### Screening of crystals of space group I4/m for a given electronic permittivity

Which of 9 crystals of space group I4/m has an electronic permittivity of 4.827, within 0.300? Candidates are run in turn with r2SCAN in the unnamed plane-wave code. Table of band gaps for all candidates, taken from earlier calculations:

```
candidate  band gap (eV)
Sr2ZnWO6            3.41
Sr2ZrTiO6           3.11
Sc4InN5             1.32
Al2TeSe4            1.71
Ba4CaO5             2.57
Ga2Te5              1.30
In2TeS4             1.86
Al2Te5              1.50
Sr4CaO5             3.87
```

Guiding rule, from earlier results for crystals of space group I4/m: the band gap and the electronic permittivity mostly move in opposite directions, so a larger band gap points to a lower electronic permittivity. The search begins with Ga2Te5, for which the result is 12.084. Too high. Moving to a larger band gap, Sr2ZnWO6 (3.41 eV) is calculated and yields 4.389. Fitting a straight line to the last two results gives a band gap near 3.29 eV. Sr2ZrTiO6, with 3.11 eV, is closest among those left and returns 4.841. That matches the target of 4.827, so this crystal is the one sought. The search is complete after three runs.